In this exercise, the formation energy of 13 crystals that contain sulfur is calculated one candidate at a time, using MACE-MPA-0+D3(BJ) in MACE 0.3.16, until one comes within 0.0500 eV/atom of -0.9611 eV/atom. From previous calculations we already know the volume per atom of each candidate. These values are collected in the following table.

```
candidate,volume per atom (Å³)
ZrHfTi2S8 (Pm),18.381
In8Te2Se5S (Pm),31.226
BeS (P-3m1),15.025
NaTaS3 (R3c),20.945
Ga4Se3S (Cm),23.885
Hg3SeS2 (P3m1),27.251
In2SeS (R3m),28.723
Ag2HgSiTe3S (Cm),28.654
As4Te3S3 (R3m),24.634
ZrTiSn2S8 (P2),21.524
La4C4S3O (Cm),21.036
Sc2GaInS6 (P-3m1),22.023
ZrHfS4 (C2/m),21.793
```

To guide the choice, we rely on earlier results for crystals that contain sulfur: where the volume per atom is larger, the formation energy is mostly higher as well.

First, As4Te3S3 is calculated, giving a formation energy of -0.0840 eV/atom. Too high. A smaller volume per atom should help, so ZrHfTi2S8 is next, with a volume per atom of 18.381 Å³. It gives -1.4707 eV/atom. A linear estimate from the last two results suggests a volume per atom of about 20.679 Å³. Among those left, NaTaS3 is nearest, with 20.945 Å³. Its result is -1.0267 eV/atom. The last two results, joined by a straight line, point to a volume per atom near 21.324 Å³. We therefore try ZrTiSn2S8 (21.524 Å³), the nearest remaining candidate, and obtain -0.9778 eV/atom. As this falls within the tolerance, the search ends with this crystal, after four runs in total.